The question is at which strain along [0001] under uniaxial stress the mean nearest-neighbour distance of Ga2In2AsP3 (R3m) reaches 2.461 Å, within 0.001 Å. It is answered by LDA calculations in SIESTA 5.4.2. Runs can be performed at the following settings only: 0, +1, +2 and +3 %.

The first run is made at 0 %, and 2.439 Å is obtained. It is known that stretching a crystal usually moves its atoms apart. With the current value too low, the search was therefore moved to +1 %, which gave 2.446 Å. The linear estimate from the last two runs is about +3.1 %. At +3 %, the closest setting available, 2.461 Å is obtained. Since the tolerance is satisfied, the search stops at this point, after three runs.

The table below lists every run described above, in the order in which it was performed.

```
strain (%),mean nearest-neighbour distance (Å)
0,2.439
1,2.446
3,2.461
```